For AlBN2 (R3m), which biaxial strain in the (0001) plane brings the strain normal to the plane to -0.276 %, within 0.030 %? Each trial is a PET-MAD-S 1.6 calculation in UPET 0.3.1. The available settings are -1, -0.5, +0.5 and +1 %. There are no runs at any other setting.

We start at -0.5 %. That gives 0.155 %. Current value: too high. The physics says that a crystal that is stretched in a plane usually gets thinner across it, so the next setting is +0.5 %, and it yields -0.139 %.

On a straight line through the last two results, the target sits at about +0.97 %. At +1 %, the nearest setting, we get -0.284 %. That is within the tolerance, so the search stops here.